The goal is a maximum zone-centre phonon frequency without LO shift of 467.62 cm⁻¹, within 0.50 cm⁻¹, for HfC (rock salt), and the setting we vary is the shear strain between [001] and [110]. All runs use LDA in VASP 6.6.1. Only the settings 0, +1.12, +2.25 and +3.38 % are available for runs, so the search is limited to these.

A first run at 0 % comes out at 460.38 cm⁻¹. The first run used the setting at the very end of the range, and its result came out too low. That leaves only the settings on one side of it, so the next run used +2.25 %, which gave 467.92 cm⁻¹. With that, the result sits within the tolerance of the target, and the search closes after two runs.